Calculations with r2SCAN in VASP 6.6.1 are used to identify, among 11 crystals that contain magnesium, a crystal with a formation energy of -2.525 eV/atom, within 0.100 eV/atom. Candidates are taken one at a time. The table below lists the mean nearest-neighbour distance of each candidate as obtained in earlier calculations.

```
candidate   structure  mean nearest-neighbour distance (Å)
La2MgSiO6         R-3                                 1.96
Mg5Zn2S7         Immm                                 2.57
Mg3SeS2            R3                                 2.47
Mg4Te3S            Cm                                 2.63
Mg4ZnSnO6       P-3m1                                 2.14
KMgBiH6          P3m1                                 1.91
Mg3Zn5Te8        Pmm2                                 2.68
MgZn2CdO4         R3m                                 1.99
Mg2Zn2SeS3       Pmm2                                 2.39
Mg2Pb       CdI2 type                                 3.17
MgVPO6             Cm                                 1.65
```

Previous results for crystals that contain magnesium show mean nearest-neighbour distance and formation energy rising together in most cases, those with a larger mean nearest-neighbour distance having a higher formation energy. This was used to direct the search.

1. The first calculation, for Mg2Zn2SeS3, yields a formation energy of -1.259 eV/atom.
2. The result lies above the target, so KMgBiH6, whose mean nearest-neighbour distance is smaller at 1.91 Å, is calculated next. It yields 0.092 eV/atom.
3. The result for KMgBiH6 moved away from the target, contrary to the rule of thumb, so the mean nearest-neighbour distance does not alone determine the outcome. The search continues. Since the result is too high, MgVPO6 is chosen next for its smaller mean nearest-neighbour distance of 1.65 Å. Its calculated value is -2.545 eV/atom.

As the result lies within the tolerance, the search ended with this crystal.